**Screening crystals that contain oxygen for a desired effective electron mass**

The question considered here is which of 9 crystals that contain oxygen reaches an effective electron mass of 1.240 mₑ to within 0.030 mₑ. Calculations in SIESTA with BLYP address it, candidate by candidate. The crystal structures used in these calculations had previously been relaxed with r2SCAN. Previous calculations have established the minimum direct gap of each candidate. The table below presents these values.

| candidate | minimum direct gap (eV) |
|---|---|
| SiCO4 (P-3m1) | 1.877 |
| HfSi2SnO8 (Imm2) | 2.905 |
| Zr2SiGeO8 (Cm) | 3.587 |
| BaHfSi3O9 (P-6c2) | 5.133 |
| ScGe3H3O6 (R3m) | 2.377 |
| Ca2GeO4 (Pbam) | 3.018 |
| SnSiO4 (P-3m1) | 1.611 |
| ZrHfSi2O8 (Imm2) | 3.026 |
| Ca2PbO4 (Pbam) | 1.800 |

For crystals that contain oxygen, previous results suggest that the minimum direct gap and the effective electron mass tend to rise together: those with a larger minimum direct gap mostly have a larger effective electron mass. This serves as a guide in the present search.

The first candidate is ScGe3H3O6, with an effective electron mass of 0.905 mₑ. To raise the result, a candidate with a larger minimum direct gap is selected, namely ZrHfSi2O8 (3.026 eV). It yields 1.246 mₑ. As this value is within the tolerance of the target, the search is concluded, and this crystal is the one sought.